# How biaxial strain in the (0001) plane controls the volume per atom of GaIn3Se4 (P3m1)

Calculations in VASP with rev-vdW-DF2 are used here. They should find the biaxial strain in the (0001) plane at which GaIn3Se4 (P3m1) reaches a volume per atom of 29.1 Å³, within 0.1 Å³. The choice of settings is fixed. Calculations can be done at -0.5, 0, +0.5 and +1 %, and at no other values.

We start at 0 %. The result is 28.7 Å³. We know that stretching a crystal usually gives it more volume. The current value is too low. This points to +0.5 % as the next setting. The result is 28.9 Å³. By a straight line through the last two points, the target lies at about +1.00 %. The run at +1 %, the nearest setting, gives 29.1 Å³. That is close enough to 29.1 Å³. The search stops after three runs.